Finding the biaxial strain in the (110) plane that gives Ge2SnPb (P-4m2) a target density

We want to find the biaxial strain in the (110) plane at which Ge2SnPb (P-4m2) has a density of 6.55 g/cm³, give or take 0.01 g/cm³. The runs use PBEsol in VASP. Calculations are possible at -1.5, -1, -0.5 and 0 %, and at no other settings.

The first run, at 0 %, gives 6.51 g/cm³.

Running -1 % next gives 6.58 g/cm³. This setting was chosen because the value was too low and stretching a crystal usually lowers its density.

A linear estimate from the last two runs suggests -0.57 %. The nearest setting on offer is -0.5 %, and it gives 6.55 g/cm³.

Since the value is within the tolerance, the workflow stops at this point.